At which share of Fe replaced by Co does the lattice parameter b of FeNi (C2) come to 7.5137 Å, within 0.0020 Å? We answer this with SevenNet-0 calculations in SevenNet. Calculations can be run at 0, 5.56, 8.33 and 16.67 % and at no other settings.

Starting at 16.67 % gives 7.4742 Å. Since the first run, at an extreme setting, came out too low, settings on only one side are left. Next: 8.33 %, giving 7.4948 Å. By a straight line through the last two points, the target lies near 0.7 %. At 0 %, the closest available, the result is 7.5127 Å. The target, 7.5137 Å, is met within tolerance. Search complete.